Target: a formation energy of −0.9358 eV/atom, give or take 0.0500 eV/atom. Candidates: 11 crystals of space group P-6m2. Method: revPBE in SIESTA 5.4.2, one crystal per run. For every candidate, the volume per atom is available from earlier calculations. They are listed below.

```
candidate	volume per atom (Å³)
Zn2SeS	18.43
HfNbN2	11.44
Na2AgSbO4	16.35
NbVN2	9.91
Na2CuSbO4	15.04
Na2LiSbO4	14.26
ZrHfN2	12.15
Na2LiNbO4	13.53
Mg2Zn	20.05
ZrNbN2	11.58
Cd2SeS	22.88
```

For crystals of space group P-6m2, earlier results point one way: a larger volume per atom mostly comes with a higher formation energy. The choice of candidate follows this.

1. Starting with ZrNbN2, we get a formation energy of −1.4401 eV/atom.
2. The result is below the target, so we move to a larger volume per atom. Na2CuSbO4 has 15.04 Å³ and gives −0.9239 eV/atom.

That settles it. This crystal is the one looked for.